HfTiO4 (Pmmn): lattice parameter c controlled by pressure

For HfTiO4 (Pmmn), the pressure is sought at which the lattice parameter c comes to 10.3486 Å (within 0.0100 Å). The runs use optB88-vdW in SIESTA. Runs are possible only at the following settings: 0, 2, 4 and 8 GPa.

First run: 0 GPa, giving 10.4041 Å. 4 GPa is chosen next, because the value is too high and pressure usually shortens the lattice parameters. It gives 10.2821 Å. A linear estimate from the last two runs gives about 1.8 GPa. The next run uses the nearest setting, 2 GPa, and gives 10.3424 Å. This lies within the tolerance of the target, so no further run is needed. Total: three runs.